# Search over biaxial strain in the (110) plane for a target band gap in SiGe (zinc blende)

Sought here is the biaxial strain in the (110) plane that gives SiGe (zinc blende) a band gap of 0.87 eV within 0.01 eV. The values come from HSEsol in VASP. Relaxation of the structures had been done with PBEsol ahead of these runs. At settings other than 0, +1.2, +2.4 and +3.6 %, no runs can be done.

Starting at +1.2 % yields 0.96 eV. Since the value is too high and a single run cannot tell the direction, +3.6 % is tried next, giving 0.79 eV. A straight line through the last two runs reaches the target at about +2.5 %. The nearest available setting, +2.4 %, gives 0.87 eV. The target of 0.87 eV is met within the tolerance, and the search is complete after three runs.